Among 10 crystals that contain tin, one with a band gap of 0.9 eV (tolerance 0.1 eV) is sought. Each candidate is calculated separately, WC in FLEUR. Geometry relaxation was done separately, with PBEsol.

Known mean atomic mass of each candidate:

```
candidate	mean atomic mass (u)
KSnF3 (cubic perovskite)	43.0
Ba2SnPbO6 (Fm-3m)	69.7
In3Au2Sn (R3m)	142.9
ZrSn3O8 (I-42m)	47.9
Si2GeSnO8 (Cmm2)	31.3
CdSnAsP (R3m)	84.3
SnO2 (Pbcn)	50.2
SnS (rock salt)	75.4
SnC (wurtzite)	65.4
PdPtSn8 (C222)	125.1
```

For crystals that contain tin, earlier results link mean atomic mass and band gap: where the mean atomic mass is higher, the band gap is mostly smaller. This sets the order of the search.

First candidate: KSnF3, band gap 1.5 eV.

Above target. Next is SnC, with a higher mean atomic mass of 65.4 u: 0.9 eV.

This crystal matches the target within the tolerance, which ends the search after two runs.